The question here is at which biaxial strain in the (0001) plane the mean nearest-neighbour distance of CdSnO3 (R-3) reaches 2.0819 Å, within 0.0006 Å. I answered it with PBEsol calculations in VASP. Keep in mind that we can run it at -1.5, -1, -0.5 and 0 %, and at no other setting.

I started at 0 %, which gave 2.0946 Å. Up to now the value is too high. It is known that stretching a crystal usually moves its atoms apart. Following that, the search moves on to -1 %, where the result is 2.0858 Å. A linear estimate from the last two runs gives about -1.44 %. The next run was therefore at -1.5 %, the nearest available setting, with a result of 2.0817 Å. This result is close enough to 2.0819 Å, so no further runs are needed. The search took three runs in total.

For reference, this is the full list of runs, in the same order as they were carried out.

| strain (%) | mean nearest-neighbour distance (Å) |
|---|---|
| 0 | 2.0946 |
| -1 | 2.0858 |
| -1.5 | 2.0817 |